To determine the biaxial strain in its plane at which WMoTe4 (single layer) attains a mean nearest-neighbour distance of 2.743 Å, within 0.001 Å, a series of PBE calculations was carried out in CP2K. Only the settings -1.6, -0.8, 0, +0.8 and +1.6 % can be examined, as the runs are restricted to these values.

Starting at 0 %, the calculation gives 2.753 Å.

It is known that stretching a crystal usually moves its atoms apart. As the result so far was too high, the search continued with −1.6 %, yielding 2.743 Å.

That result falls within the tolerance, which brought the search to an end.